### Finding the pressure at which PbTe (CsCl type) reaches a given Fermi velocity

Using BEEF-vdW in VASP 6.6.1, we search for the pressure at which the Fermi velocity of PbTe (CsCl type) lies within 0.1 ×10⁵ m/s of 6.1 ×10⁵ m/s. We are restricted to the settings 0, 1.5, 3 and 4.5 GPa, and no other runs can be performed.

A first calculation at 0 GPa yields 5.4 ×10⁵ m/s.

The first run sat at the very edge of the available settings, and its value came out too low. That leaves only one direction in which to move, so the next run uses 1.5 GPa. The result is 5.7 ×10⁵ m/s.

The straight line through the two latest runs meets the target at about 3.5 GPa. Taking the nearest available setting, 3 GPa, we find 6.1 ×10⁵ m/s.

The result is within the tolerance of the target, so we stop here, having made three runs.